### Selecting from crystals that contain aluminium on the basis of mean nearest-neighbour distance

Which of 10 crystals that contain aluminium has a mean nearest-neighbour distance of 2.7501 Å, within 0.0300 Å? To answer this, the mean nearest-neighbour distance is calculated candidate by candidate at the PBEsol level using VASP 6.6.1.

Each candidate is listed below together with its mean atomic mass, which is known beforehand.

| candidate | mean atomic mass (u) |
|---|---|
| Al3BiO6 (Cm) | 38.59 |
| ScAl3N4 (Pm-3m) | 22.74 |
| NbAl2Ru (I-4m2) | 61.98 |
| Al4As2PN (R3m) | 37.84 |
| AlGaIn2AsN3 (Amm2) | 55.41 |
| AlGa3TlN5 (R3m) | 51.06 |
| Al2GaN3 (P-3m1) | 27.62 |
| TiAl2Ru (F-43m) | 50.73 |
| Cs2Al2Br3Cl3 (Fmm2) | 66.58 |
| Al2WMo3 (P2/m) | 87.61 |

The choice of candidates is guided by the observation, from earlier results for crystals that contain aluminium, that a higher mean atomic mass tends to coincide with a larger mean nearest-neighbour distance.

We begin with ScAl3N4, for which the mean nearest-neighbour distance is 2.0939 Å. The result is below the target, so NbAl2Ru, with a higher mean atomic mass of 61.98 u, is calculated next and gives 2.7534 Å. This crystal thus satisfies the target, and the search ends after two runs in total.